For Sc2GaN3 (P-3m1), the goal is a static permittivity of 45.0 within 0.3, and the biaxial strain in the (0001) plane that gives it is sought through PBEsol calculations in VASP. Runs are possible at -1, -0.5, 0, +0.5 and +1 % only, so the answer has to be one of these settings.

The search begins at 0 %, with a result of 45.7. Since the value is above the target and a single run gives no direction, a second run follows at +0.5 %, giving 47.1. Moving the wrong way, the value drifted from the target, so the search turns to -0.5 %, which gives 44.4. Between -0.5 % and 0 %, two neighbouring settings, the result passes through 45.0, but neither one lies within the tolerance. The nearest result is 44.4 for -0.5 %. A straight line between them would reach the target at roughly -0.27 %.